Among 9 crystals of space group P3m1 that contain arsenic, we seek one whose mean nearest-neighbour distance equals 2.596 Å within 0.020 Å. The mean nearest-neighbour distance is computed with PBE in GPAW, for a single candidate per run. Before the search, the mean atomic mass of each candidate is available. The values are these:

| candidate | mean atomic mass (u) |
|---|---|
| Ba3As4P2I4 | 99 |
| AlBSbAs | 59 |
| AlGa2Sb2As | 81 |
| HgSnAsN | 102 |
| CuPtAsI | 115 |
| Al2Ga3In3As8 | 75 |
| Al2GaAs3 | 58 |
| Ga4SbAs3 | 78 |
| In2SbAs | 107 |

The choice is guided by earlier results for crystals of space group P3m1 that contain arsenic. In those, crystals with a higher mean atomic mass mostly show a larger mean nearest-neighbour distance.

1. For Al2GaAs3, the first candidate, the mean nearest-neighbour distance is 2.485 Å.
2. The result is below the target. We therefore choose a candidate with a higher mean atomic mass, namely Al2Ga3In3As8 (75 u), and obtain 2.533 Å.
3. Joining the two latest results by a straight line, we expect the target near a mean atomic mass of 97 u. We take Ba3As4P2I4, whose mean atomic mass of 99 u is nearest, and obtain 2.734 Å.
4. From a linear estimate through the two most recent results, the target should lie at a mean atomic mass of about 83 u. The next candidate is AlGa2Sb2As, with 81 u, and it gives 2.588 Å.

That meets the target of 2.596 Å, so the search stops with this crystal.